Target: a static permittivity of 6.7 (tolerance 0.2) for SiO2 (P3_221), to be reached by adjusting the share of Si replaced by Ti. Method PBEsol, code VASP 6.6.1. The choice of setting is restricted to 0, 33.3, 66.7 and 100 %.

The search begins at 33.3 %, which gives 5.6. The value is too low, and a single point gives no direction. A second run at 66.7 % gives 6.6. That meets the target of 6.7. Search complete.